## Picking a crystal by its longitudinal speed of sound among crystals that contain barium

So we have 10 crystals that contain barium to pick from. Target longitudinal speed of sound: 6.224 km/s, tolerance 0.090 km/s. Calculations are MACE-MPA-0 in MACE, one crystal at a time.

First, the volume per atom of each candidate. These come from earlier calculations.

| candidate | structure | volume per atom (Å³) |
|---|---|---|
| Ba2TiNbO6 | P4/mmm | 13.79 |
| Ba2SrO3 | Cmcm | 20.34 |
| BaMg2Hg3O6 | C2/m | 16.87 |
| BaSrHfTaO6 | F-43m | 14.15 |
| BaEu3O4 | Pm-3m | 18.08 |
| BaNbO3 | cubic perovskite | 14.30 |
| BaZr2PbO6 | Pmm2 | 15.35 |
| Ba2LuNbO6 | Fm-3m | 15.10 |
| BaZr2SnO6 | Cmcm | 15.36 |
| BaTiAl2O6 | P4/mmm | 10.65 |

Here is a useful trend. Among crystals that contain barium, when the volume per atom is larger, the longitudinal speed of sound is mostly lower. Earlier results show this. We follow it.

1. Start with Ba2LuNbO6. It comes out at 5.990 km/s.
2. Too low. So next we want a smaller volume per atom. That's BaNbO3, at 14.30 Å³. It gives 6.240 km/s.

That is close enough to 6.224 km/s. We are done after two runs.